### Finding a crystal with a set phonon-limited resistivity at 300 K among crystals that contain zinc

The question in this part is which of 8 crystals that contain zinc has a phonon-limited resistivity at 300 K of 68 μΩ cm, within 2 μΩ cm, where the phonon-limited resistivity at 300 K is calculated for one candidate at a time with PBEsol in the unnamed plane-wave code. The table below gives the Drude plasma energy for each candidate, taken from earlier calculations.

```
candidate	Drude plasma energy (eV)
TiZn3 (Cu3Au type)	4.88
Sc2ZnGa (P4/mmm)	3.73
YZn (CsCl type)	4.17
ZnPt (P4/mmm)	7.46
TiZn3 (Fm-3m)	3.75
Y3Zn2Pd (P4/mmm)	3.61
LiZnGe (P6_3mc)	6.75
Y3Mg2Zn (P-3m1)	3.01
```

Previous results for crystals that contain zinc reveal a tendency for a higher Drude plasma energy to accompany a lower phonon-limited resistivity at 300 K, and the candidates were chosen with this in mind.

The first candidate is Sc2ZnGa, whose phonon-limited resistivity at 300 K comes out as 22 μΩ cm. The result is too low, which points to a lower Drude plasma energy. The next candidate is therefore Y3Mg2Zn, with a Drude plasma energy of 3.01 eV, and it gives 75 μΩ cm. A linear estimate from the last two results places the target near a Drude plasma energy of 3.11 eV. Among the candidates left, Y3Zn2Pd is closest at 3.61 eV, and its result is 42 μΩ cm. After three runs, the search ends without a match. Judging from the results so far and the rule that guided the search, the crystal we are looking for should have a Drude plasma energy between 3.01 eV and 3.61 eV, yet none of the candidates still untried falls in that range. The closest result came from Y3Mg2Zn, with 75 μΩ cm.